The task is to identify, from 12 films that contain silicon, a crystal whose ionisation energy equals 4.5 eV within 0.1 eV. I proceed candidate by candidate, calculating the ionisation energy with PBE in the unnamed code.

The table below gives the band gap for each candidate, as obtained in earlier calculations.

```
candidate        crystal structure                    film  band gap (eV)
SiGe(11-20)               wurtzite        11.9 Å, H-capped          1.168
SiGeN2O(001)                  P2_1                   9.7 Å          2.519
Lu2Si3N4O3(100)            P-42_1m                  11.4 Å          1.441
SiGe4Sn(11-20)                P3m1         6.2 Å, H-capped          1.152
Mg2ZnSi3N6(010)                 Cm                   4.6 Å          1.130
SiGe2Pb(010)                    Cm                   4.2 Å          0.352
Si2GeO6(001)                     –  8 Å, Ge at the surface          1.100
Al4SiC2(11-20)                   –  7 Å, Si at the surface          0.304
SiGe5(010)                    Imm2        18.1 Å, H-capped          0.479
HfSi2O6(001)                     –  8 Å, Hf at the surface          0.981
Si3PbC4(11-20)                P3m1                   8.1 Å          0.263
Mg2TiSiO6(0001)                  –  9 Å, Si at the surface          3.442
```

Earlier results for films that contain silicon show that those with a larger band gap mostly have a higher ionisation energy. I use this to guide the choice of the next candidate.

The first candidate is Si3PbC4(11-20), with an ionisation energy of 4.2 eV.

Too low. The next choice is therefore SiGe5(010), with a larger band gap of 0.479 eV. Its result is 4.3 eV.

From the last two results, a linear estimate gives a band gap of about 0.911 eV for the target. The candidate left with the closest band gap is HfSi2O6(001) (0.981 eV), and it gives 2.5 eV.

The result for HfSi2O6(001) does not follow the rule of thumb and lies further from the target. The band gap is therefore not the only factor, and I continue. Since the value falls short of the target, the next candidate should have a larger band gap. I chose SiGeN2O(001) (2.519 eV) and obtained 6.4 eV.

On a linear estimate, the target corresponds to a band gap of about 1.770 eV. Among the candidates not yet tried, Lu2Si3N4O3(100) is closest with 1.441 eV. Its result is 4.7 eV.

The straight line through the previous two points meets the target at a band gap near 1.314 eV. I chose SiGe(11-20), at 1.168 eV, as the nearest remaining candidate and found 4.5 eV.

This is the crystal I was looking for, so the search ends here, after six runs.